# The electron affinity of films with (010) faces and a search for a set value

Among 11 films with (010) faces, we look for one with an electron affinity of 3.672 eV, to within 0.100 eV. Candidates are calculated one after another with r2SCAN+D3(BJ) in VASP 6.6.1. The geometries are those obtained by relaxing each crystal with r2SCAN. Before the search, the band gap of each candidate is known from previous calculations, as listed below.

| candidate | crystal structure | film | band gap (eV) |
|---|---|---|---|
| Na3BiO4(010) | P2/c | 13.4 Å | 1.45 |
| Al3GaIn2As3P3(010) | Cm | 18.2 Å | 1.45 |
| NaHO(010) | P2_1/m | 8.4 Å | 3.27 |
| KClO3(010) | P2_1/m | 11.2 Å | 5.76 |
| GaIn2SbAs2(010) | Imm2 | 6.4 Å | 0.48 |
| SiGe3(010) | Imm2 | 13.1 Å, H-capped | 0.74 |
| AlIn2P3(010) | Cc | 3.5 Å | 2.56 |
| BiSeI(010) | Pnma | 4.2 Å | 2.37 |
| Al5SbAs3P(010) | Cm | 4.1 Å | 2.27 |
| CaCl2(010) | Pnnm | 16.2 Å | 5.87 |
| AlIn2Sb2As(010) | Imm2 | 19.8 Å | 0.68 |

Guide for the search: in earlier results for films with (010) faces, a larger band gap mostly came with a smaller electron affinity.

First comes KClO3(010), whose electron affinity is 1.267 eV.

The result is too low. With a smaller band gap of 1.45 eV, Al3GaIn2As3P3(010) is next and gives 4.035 eV.

Linear estimate for the band gap: about 2.02 eV. The nearest remaining candidate, Al5SbAs3P(010) at 2.27 eV, gives 3.619 eV.

The match is within the tolerance, so the search over crystals is complete.